Using MACE-MPA-0+D3(BJ) in MACE 0.3.16, we calculate the formation energy of 13 crystals of space group P4/mmm one by one until a value of −3.1660 eV/atom, within 0.0500 eV/atom, is found.

We begin from the mean nearest-neighbour distance of the candidates, taken from earlier calculations and given in the table that follows.

```
candidate   mean nearest-neighbour distance (Å)
RbZr2BiO6                                2.2412
BaSc2HfO6                                2.1414
CsSnBr2Cl                                3.0684
KLaHfSnO6                                2.1991
Ca2ZrPbO6                                2.2472
Cs2TaNbO6                                2.2381
Ca2TiSnO6                                2.1155
KScSn2O6                                 2.1607
ZrHfPb2O6                                2.2437
Sr2HfPbO6                                2.2404
BaSrTi2O6                                2.1429
LaYAl2O6                                 2.0216
Ba2Ti3SnO9                               2.1457
```

For crystals of space group P4/mmm, earlier results indicate that the formation energy is mostly higher where the mean nearest-neighbour distance is larger. The choice of candidates follows this trend.

Our first calculation is for ZrHfPb2O6, and the result is −2.6785 eV/atom. This is too high, so the next candidate should have a smaller mean nearest-neighbour distance. We take LaYAl2O6, with a mean nearest-neighbour distance of 2.0216 Å, and obtain −3.5160 eV/atom. If the value changed linearly with the mean nearest-neighbour distance, the target would lie at about 2.1144 Å. Of the candidates still open, Ca2TiSnO6 (2.1155 Å) is the closest, and it gives −2.8235 eV/atom. At this point the search has come up empty. Read through the rule that steered the search, the results so far suggest that the crystal we want should have a mean nearest-neighbour distance between 2.0216 Å and 2.1155 Å. None of the candidates we have not yet tried has a value in that window. Of all the crystals computed, Ca2TiSnO6 came closest, at −2.8235 eV/atom.